Searching over the number of layers for a wanted ionisation energy of WSe2 (P6_3/mmc)

At which number of layers does the ionisation energy of WSe2 (P6_3/mmc) reach 5.12 eV, within 0.01 eV? We answer this with calculations using rVV10 in the unnamed code. Settings in between cannot be run. The allowed settings are 1, 2, 3 and 4 layers.

At 4 layers, the first run gives 5.00 eV. The first run was made at an extreme setting. Its result was too low. That leaves only the settings on one side. The next choice is 3 layers, which gives 5.03 eV. The step went in the right direction. It was not large enough. At 2 layers we get 5.12 eV. The target of 5.12 eV is met at 2 layers, with 5.12 eV. In total we made three runs.